The question here is which pressure gives Al2SbP (R3m) a volume per atom of 22.485 Å³, within 0.100 Å³, and we settled it with r2SCAN calculations in VASP. Calculations are available only at 0, 2, 4 and 8 GPa, so the answer is limited to these settings.

The search began at 0 GPa, where the value is 24.753 Å³. Given that pressure lowers the volume per atom, a value that is too high points toward 2 GPa, and the run there gave 24.078 Å³. A linear estimate from the last two runs points to about 6.7 GPa. We used 8 GPa, as near to this as possible, and found 22.488 Å³. The result falls within the tolerance, so no further runs are needed. In total the search took three runs.

A complete list of these runs, in the order in which they were made, is given in the table that follows.

```
pressure (GPa)  volume per atom (Å³)
0                             24.753
2                             24.078
8                             22.488
```